## Searching among carbon interstitials for a given defect formation energy

This section seeks, among 12 carbon interstitials, a crystal whose defect formation energy equals 2.4 eV to within 0.2 eV, with each candidate calculated in turn using PBEsol as implemented in VASP.

The table below gives the maximum shift of a host atom of the candidates, taken from earlier calculations.

```
candidate  crystal structure                            defect  max. shift of a host atom (Å)
CuAgRu                  I4mm  C interstitial, cell of 28 atoms                          0.195
MoN                 P6_3/mmc  C interstitial, cell of 33 atoms                          0.835
Nb2CN                   Pmmn  C interstitial, cell of 33 atoms                          0.430
SiO2                P4_2/mnm  C interstitial, cell of 25 atoms                          0.792
LaB6                   Pm-3m  C interstitial, cell of 29 atoms                          0.622
MnNi3             Cu3Au type  C interstitial, cell of 33 atoms                          0.083
AlRe2B2                 Cmmm  C interstitial, cell of 26 atoms                          0.268
ZrNbN2                  Pmma  C interstitial, cell of 33 atoms                          0.662
LaZnPd2             P6_3/mmc  C interstitial, cell of 33 atoms                          0.371
Pd                       hcp  C interstitial, cell of 37 atoms                          0.058
Fe3CoB4                 Amm2  C interstitial, cell of 25 atoms                          0.231
Sr2TiNbO6             P4/mmm  C interstitial, cell of 31 atoms                          0.821
```

Earlier results for carbon interstitials show that those with a larger maximum shift of a host atom mostly have a higher defect formation energy, and this trend guides the choice of candidates.

Starting with the C interstitial in Sr2TiNbO6, the calculation gives a defect formation energy of 4.3 eV.

The result lies above the target, so the next candidate should have a smaller maximum shift of a host atom. This is the C interstitial in LaB6, whose maximum shift of a host atom is 0.622 Å, and it yields 4.3 eV.

Because the value exceeds the target, the C interstitial in LaZnPd2 is tried next, since its maximum shift of a host atom of 0.371 Å is smaller. It returns 2.3 eV.

This crystal is therefore the one that was sought, and the search ends here.